Setting the product of resistivity and mean free path of Ti (hcp) through adjustment of the pressure

For Ti (hcp), the pressure is sought at which the product of resistivity and mean free path equals 11.364 ×10⁻¹⁶ Ω m² within 0.010 ×10⁻¹⁶ Ω m². The search uses optB88-vdW as implemented in VASP 6.6.1. Runs may be carried out at 0, 1.5, 3 and 4.5 GPa, and at no other settings.

At 0 GPa, the starting point, the result is 11.547 ×10⁻¹⁶ Ω m². The first run was made at one end of the range of settings, and its value came out too high. Only settings on one side of it therefore remain, so 3 GPa was run next, giving 11.370 ×10⁻¹⁶ Ω m². With 11.370 ×10⁻¹⁶ Ω m² at 3 GPa, the target of 11.364 ×10⁻¹⁶ Ω m² is met. The search is complete after two runs.